The density of GaIn3Se3S (P3m1) as a function of pressure

At which pressure does the density of GaIn3Se3S (P3m1) reach 5.8 g/cm³, within 0.1 g/cm³? We answer this with PET-OMat-S+D3(BJ) calculations in UPET. The calculations can be set up for the following settings and no others: 0, 2, 4 and 8 GPa.

A first run at 0 GPa returns 5.2 g/cm³. The value so far is too low. Since pressure raises the density, the next run uses 4 GPa. It gives 5.7 g/cm³. This falls within the tolerance. The search is complete after two runs.